At which share of Ge replaced by Si does the bulk modulus of Ge2SnN4 (Pm) reach 145.6 GPa, within 0.9 GPa? We answer this with PBEsol calculations in the unnamed plane-wave code. We pick the answer from 0, 25, 50, 75 and 100 %, because those are the only settings we can run.

Starting at 75 %, we obtain 143.2 GPa.

The value is too low. With only one run we cannot tell the direction, so a second run at 100 % follows and gives 145.5 GPa. With 145.5 GPa at 100 %, the search ends after two runs.